# Determination of the thickness of a film with (100) faces at which Na2BiSbO4 (C2) attains a prescribed band gap

This problem asks for the thickness of a film with (100) faces that brings the band gap of Na2BiSbO4 (C2) to 1.51 eV, within 0.03 eV. Each run is a PBE calculation in VASP 6.6.1. A run may be performed at each of the settings 5.9, 8.8, 11.8 and 14.7 Å, but at no other setting.

The first run, at 11.8 Å, gives 1.59 eV.

The value is too high, but the direction in which to move is not yet known. A second run is therefore made at 14.7 Å, giving 1.50 eV.

This is within the tolerance, and the search ends here.